Problem: which of 13 crystals that contain titanium has a volume per atom of 10.096 Å³ within 0.500 Å³? The volume per atom is calculated one candidate at a time with PBEsol+U in VASP. The following table gives the known mean atomic mass of all candidates.

```
candidate	mean atomic mass (u)
TiSiO4 (I-4m2)	23.3
TiO2 (P4_2/mnm)	26.6
PbTiO3 (P4mm)	60.6
TiGeO4 (Cmmm)	30.7
Ba2TiSnO6 (P4/mmm)	53.7
TiCdSb2S6 (R3)	59.6
TiWO4 (I-4m2)	49.3
TiSnPb2O6 (Fm-3m)	67.7
Sr2ZrTiO6 (Fm-3m)	41.0
Ba2HfTiO6 (Fm-3m)	59.7
BaTiAl2O6 (R32)	33.5
MgTiSb2S6 (R3)	50.8
CaTiSb2S6 (R3)	52.4
```

For crystals that contain titanium, earlier results indicate that the volume per atom is mostly larger where the mean atomic mass is higher. The search uses this as a guide. Starting with PbTiO3, the calculated volume per atom is 12.409 Å³. Since the value lies above the target, Ba2TiSnO6 is chosen for its lower mean atomic mass of 53.7 u. It yields 13.563 Å³. Deviation: the result for Ba2TiSnO6 lies further from the target, although its mean atomic mass suggested otherwise. The mean atomic mass is not decisive by itself. The search is continued. Since the value lies above the target, Sr2ZrTiO6 is chosen for its lower mean atomic mass of 41.0 u. It yields 13.013 Å³. The result exceeds the target. The next candidate has a lower mean atomic mass: BaTiAl2O6 (33.5 u), giving 10.660 Å³. A linear estimate gives about 31.7 u for the mean atomic mass required. Among the candidates not yet calculated, TiGeO4 is closest at 30.7 u. Its result is 10.200 Å³. This crystal is the one sought, and the search ends after five runs.